Searching crystals that contain selenium for a wanted minimum direct gap

I looked for a minimum direct gap of 2.5 eV, within 0.1 eV, among 8 crystals that contain selenium. Each candidate was calculated in turn, using PBE0 in VASP 6.6.1. All crystal structures come from an earlier relaxation with PBEsol.

The mean atomic mass is already known for every candidate. Here it is:

| candidate | mean atomic mass (u) |
|---|---|
| Mg2Be2TeSe3 (R3m) | 53.9 |
| GePb4Te4Se (R3m) | 149.1 |
| Mg2Cd2TeSe3 (R3m) | 79.7 |
| Mg2Hg2TeSe3 (R3m) | 101.8 |
| OsSe2 (Pnnm) | 116.1 |
| RbK3Na4Se4 (P-43m) | 50.9 |
| HfSeS (Cm) | 96.5 |
| Mg2Zn2TeSe3 (R3m) | 68.0 |

Among crystals that contain selenium, a higher mean atomic mass mostly goes with a smaller minimum direct gap. That guides the choice here. First up was RbK3Na4Se4. The result was 3.7 eV. The value was too high, so the next candidate needed a higher mean atomic mass. Mg2Hg2TeSe3 has 101.8 u. Its result was 1.5 eV. A linear estimate from the last two results points to a mean atomic mass near 78.7 u. The closest remaining candidate is Mg2Cd2TeSe3 (79.7 u). The result was 2.5 eV. That matches 2.5 eV within the tolerance. This is the one. It took three runs.